Reaching a target Fermi velocity in MoP (WC type) by adjusting the biaxial strain in the (0001) plane

Which biaxial strain in the (0001) plane gives MoP (WC type) a Fermi velocity of 6.34 ×10⁵ m/s, within 0.03 ×10⁵ m/s? Calculations with PBE, carried out in VASP 6.6.1, settle this. Calculations are available only at -2.25, -1.5, -0.75 and 0 %.

Starting at 0 %, the calculation returns 6.03 ×10⁵ m/s. The first run used an extreme setting, and its value was too low. Only settings on one side therefore remain. The next run uses −1.5 %. It gives 6.41 ×10⁵ m/s. With the target between the values at −1.5 % and 0 %, the search moves to −0.75 %. This run gives 6.24 ×10⁵ m/s. A linear interpolation between the results for −1.5 % and −0.75 % reaches the target of 6.34 ×10⁵ m/s at about −1.19 %. That point lies between two available settings. Neither of them meets the tolerance. The closest result is 6.41 ×10⁵ m/s, for −1.5 %.